Among 8 crystals that contain tin, we calculate the band gap of one candidate at a time with r2SCAN in VASP, looking for one within 0.1 eV of 4.8 eV. From previous calculations, the candidates have these values of formation energy:

| candidate | structure | formation energy (eV/atom) |
|---|---|---|
| BaSrZrSnO6 | I-4 | -3.0859 |
| ScAuSn | half-Heusler | -0.8644 |
| SnPb3Se4 | C2/m | -0.6107 |
| ZrGe2SnO6 | P4/mmm | -1.6564 |
| MoSnO5 | Pmc2_1 | -1.7489 |
| Sr3Sn2O7 | Cmcm | -2.6082 |
| HfRhSn | P-62m | -0.5921 |
| Nb3Co3Si2GeSn | Pm | -0.2330 |

Past results for crystals that contain tin point the way, since a higher formation energy in these crystals has mostly come with a smaller band gap.

1. The first candidate is HfRhSn, with a band gap of 0.0 eV.
2. The value lies below the target. A crystal with a lower formation energy should help, so BaSrZrSnO6 (-3.0859 eV/atom) is next, giving 4.8 eV.

That matches the target of 4.8 eV, so this crystal is the one the search was after.